The minimum direct gap of CrWO6 (single layer) as a function of the biaxial strain in its plane

Using VASP 6.6.1 with PBE, we search for the biaxial strain in its plane at which the minimum direct gap of CrWO6 (single layer) equals 1.15 eV to within 0.01 eV. For this question, results are available only for 0, +1, +2 and +3 %.

The first run, at +1 %, gives 1.20 eV. The value is above the target. With only one run we cannot yet tell the direction, so we try +3 % next, which gives 1.10 eV. If we draw a straight line through the last two results, it meets the target near +2.0 %. We therefore run at +2 %, the closest available setting, and obtain 1.15 eV. Since this falls within the tolerance, the search ends after three runs.